Among 10 crystals of three elements, we look for one with a band gap of 3.2 eV, within 0.1 eV, calculating the band gap with rev-vdW-DF2 in CP2K for one candidate at a time. The crystal structures had been relaxed with r2SCAN before these calculations.

The mean atomic mass is already known for every candidate and is listed below.

```
candidate  structure  mean atomic mass (u)
Sc3GaN4       P2_1/m                 32.58
BaRh2Bi2      I4/mmm                152.22
W2Mo5N7        P-6m2                 67.53
HfSnO4       P-42_1m                 60.20
ScInN2          Pmmn                 46.95
VIrSi2        Pmc2_1                 74.83
Sr2InPd2        C2/c                100.58
Si4SnC5           Cm                 29.11
NaPF4           R-3m                 21.66
ZrW2C3          Immm                 82.49
```

We are guided by earlier results for crystals of three elements, in which a higher mean atomic mass mostly came with a smaller band gap.

We begin with Sc3GaN4, whose band gap comes out at 0.6 eV. Being below the target, this calls for a candidate with a lower mean atomic mass. NaPF4, at 21.66 u, gives 3.2 eV. That result lies within the tolerance, which makes this crystal the one sought. The search took two runs in total.